Take 12 films with (100) faces. We're looking for an ionisation energy of 5.608 eV, to within 0.100 eV. We compute one candidate at a time, with r2SCAN in VASP.

Each candidate has a known mean nearest-neighbour distance from earlier calculations. They are listed below.

\begin{tabular}{lrrr}
\hline
candidate & crystal structure & film & mean nearest-neighbour distance (Å) \\
\hline
AlGa2SbAs2(100) & I-4m2 & 4.1 Å & 2.431 \\
ZnCd2SeS2(100) & I-4m2 & 6.1 Å & 2.433 \\
Sc2GeTe4(100) & I-4m2 & 5.8 Å & 2.777 \\
Mg2SeS(100) & Pmmn & 3.8 Å & 2.399 \\
KMgBi(100) & P4/nmm & 7.3 Å & 3.126 \\
Zn3Se2S(100) & Cmc2\_1 & 5.9 Å & 2.355 \\
In5Sb2As3(100) & I-4m2 & 8.9 Å & 2.689 \\
Li2SO4(100) & P2\_1/c & 8.1 Å & 1.595 \\
NaSbO3(100) & Pnma & 8.2 Å & 1.998 \\
Pb4Te3S(100) & C2/m & 14.5 Å & 2.956 \\
SnSiO4(100) & P-42\_1m & 4.5 Å & 1.684 \\
CdCu2GeSe4(100) & I-42m & 8.6 Å & 2.360 \\
\hline
\end{tabular}

Earlier results on films with (100) faces tell us something. Mean nearest-neighbour distances and ionisation energies mostly move in opposite directions there. A larger mean nearest-neighbour distance points to a lower ionisation energy. That guides the search.

Let's begin with In5Sb2As3(100). We get 4.828 eV.

Too low. So next we want a smaller mean nearest-neighbour distance. That's Mg2SeS(100), at 2.399 Å. It gives 5.636 eV.

That matches 5.608 eV. This is the one. It took two runs.